**Searching crystals of space group P-6m2 that contain palladium for a given Debye temperature**

The workflow calculates the Debye temperature of 15 crystals of space group P-6m2 that contain palladium, one at a time. It stops when a result lies within 10.0 K of 412.6 K. The calculations use MACE-MPA-0 in MACE 0.3.16. Each candidate has a mean nearest-neighbour distance from earlier calculations. These values are collected in the following table.

| candidate | mean nearest-neighbour distance (Å) |
|---|---|
| In3Pd8Sb | 2.72 |
| Ni3Pd | 2.50 |
| In3Pd8Bi | 2.73 |
| MnFe2Pd | 2.52 |
| Co2NiPd | 2.52 |
| In2Ni3Pd | 2.58 |
| Ag3Pd3Sn2 | 2.89 |
| SrPdPt4 | 2.79 |
| Cu3Pd3Sn2 | 2.72 |
| Co5Pd3 | 2.52 |
| Pd4Bi3Sb | 2.83 |
| Co3Pd | 2.49 |
| Th2Au3Pd | 2.92 |
| Mn6PdIr | 2.55 |
| CoNiPd | 2.46 |

Among crystals of space group P-6m2 that contain palladium, a larger mean nearest-neighbour distance mostly goes with a lower Debye temperature. The search uses this to choose the next candidate.

The first candidate is Cu3Pd3Sn2. Its Debye temperature comes out as 264.3 K.

This result is too low. The next candidate therefore has a smaller mean nearest-neighbour distance. It is Ni3Pd, with a mean nearest-neighbour distance of 2.50 Å. Its result is 409.4 K.

This crystal meets the tolerance. The search among candidates is complete.